**Finding a given effective electron mass among crystals that contain indium**

This entry searches 8 crystals that contain indium for one whose effective electron mass is 0.17 mₑ to within 0.01 mₑ. Candidates are calculated one after another with r2SCAN, using GPAW. Structural relaxation was done separately, with PBEsol, prior to the calculations reported here.

The table below lists the minimum direct gap for each candidate, taken from earlier calculations.

```
candidate          minimum direct gap (eV)
ScIn2N3 (P3m1)                        1.05
In3As2P (I-4m2)                       0.42
MgGaInTe4 (I-4)                       1.69
AlGaIn2O6 (R3)                        3.00
Al2GaInO6 (R3)                        4.12
ScAl2InO6 (P-3m1)                     3.80
GaInN2 (R3m)                          0.56
Al5InP6 (P3m1)                        2.48
```

The choice is guided by earlier results for crystals that contain indium, in which the minimum direct gap and the effective electron mass mostly rise together.

1. First to be calculated is In3As2P, which comes out at 0.03 mₑ.
2. The value is too low, which points to a larger minimum direct gap. The next choice, MgGaInTe4 at 1.69 eV, yields 0.44 mₑ.
3. A straight line through the last two results puts the target at a minimum direct gap of about 0.85 eV. Of the candidates left, ScIn2N3 comes nearest, at 1.05 eV, and gives 0.16 mₑ.

This result lies within the tolerance, and the crystal is the one sought.